We have 10 crystals of space group Imm2 and want the one whose band gap is 1.950 eV, give or take 0.080 eV. Using r2SCAN in GPAW 26.7.0, we compute the band gap candidate by candidate. Before these calculations, the crystal structures were relaxed with a different method, PBEsol. Here are the candidates with their known mean atomic mass:

| candidate | mean atomic mass (u) |
|---|---|
| Si3Ge | 39 |
| V4Ru4N | 69 |
| Al2InSb3 | 89 |
| Al2GaP3 | 36 |
| Si4GeSn | 51 |
| Al2GaAs2P | 51 |
| BaSrTi2O6 | 42 |
| Al3As2P | 44 |
| GaIn2As2N | 77 |
| In3SbAs2 | 103 |

The choice is guided by earlier results for crystals of space group Imm2, in which those with a higher mean atomic mass mostly have a smaller band gap.

Our first calculation, for In3SbAs2, gives 0.000 eV. The value is too low. Going to a lower mean atomic mass, the next candidate is Si4GeSn at 51 u, giving 0.466 eV. Below the target, so we choose Al2GaP3, whose mean atomic mass of 36 u is lower, and obtain 1.926 eV. This is the crystal we were looking for, found after three runs.